The question is which of the 13 crystals of the Cu3Au type reaches a Debye temperature of 339 K within 20 K. Each candidate gets its own calculation with PET-OMAD-S in UPET.

The volume per atom of each candidate is known from earlier calculations. The table lists it.

```
candidate  volume per atom (Å³)
Ir3Ru                      13.9
Pd3Pb                      16.5
LaPb3                      29.5
Al3Ag                      16.3
LiPd3                      13.9
SnPb3                      29.1
ZnAg3                      15.9
Zn3Au                      14.5
BaBi3                      32.4
TaRh3                      14.2
Mn3Fe                      10.2
LuPd3                      16.3
AlAg3                      16.2
```

For crystals of the Cu3Au type, earlier results link volume per atom and Debye temperature. A larger volume per atom usually comes with a lower Debye temperature. The next candidate is chosen on this basis.

1. LaPb3 goes first and gives 99 K.
2. Since this falls short of the target, the search moves to a smaller volume per atom. Pd3Pb has 16.5 Å³ and gives 257 K.
3. The result lies below the target. Next is LiPd3, with a smaller volume per atom of 13.9 Å³. It gives 325 K.

This crystal meets the target of 339 K. The search stops here.